**BaO2 (I4/mmm): choice of strain along [110] under uniaxial stress for a target effective hole mass**

For BaO2 (I4/mmm), the strain along [110] under uniaxial stress is varied until the effective hole mass comes within 0.004 mₑ of 2.910 mₑ. All runs use PBE in the unnamed plane-wave code. No setting other than -1.5, 0, +1.5 and +3 % is open for a run.

First run: 2.899 mₑ at 0 %.

Too low. A single run cannot show the direction, so -1.5 % is tried next. It gives 2.909 mₑ.

This is within the tolerance of the target. The search ends.